## Share of Se replaced by S as a control on the mean nearest-neighbour distance of SnSe (rock salt)

This section traces a search for the share of Se replaced by S at which the mean nearest-neighbour distance of SnSe (rock salt) equals 2.92 Å, within 0.01 Å, based on PBEsol calculations performed in VASP 6.6.1. It should be kept in mind that the calculations were restricted to 0, 25, 50, 75 and 100 %.

We begin at 75 %, where the calculation yields 2.90 Å. This is too low, and a single run does not show which way to go, so a second run is made at 100 %. It gives 2.87 Å. The last two runs, joined by a straight line, point to roughly 58 %. At 50 %, the closest setting available, the value is 2.92 Å. With the result now inside the tolerance, the search ends. It required three runs in all.